For RbAlCuN2 (P-4m2), the biaxial strain in the (001) plane giving a maximum atomic spin moment of 0.242 μB, to within 0.001 μB, was sought through a series of calculations with AM05 in VASP. The crystal structures had been relaxed beforehand with PBE. Only the settings -1, -0.5, 0, +0.5 and +1 % were open to calculation.

Starting at 0 %, the calculation returned 0.235 μB. Because the value was too low and the direction of change was not yet known, +0.5 % was tried next, with a result of 0.216 μB. The last step had gone the wrong way, so the next run was made on the other side, at -1 %. It gave 0.244 μB. The runs at -1 % and 0 % enclosed the target. A run at -0.5 %, lying between them, gave 0.242 μB. With this value inside the tolerance, the search was complete after four runs.

All runs were recorded in the table below, in the order in which they were carried out.

```json
[
  {"strain (%)": 0, "max. spin moment of an atom (μB)": 0.235},
  {"strain (%)": 0.5, "max. spin moment of an atom (μB)": 0.216},
  {"strain (%)": -1, "max. spin moment of an atom (μB)": 0.244},
  {"strain (%)": -0.5, "max. spin moment of an atom (μB)": 0.242}
]
```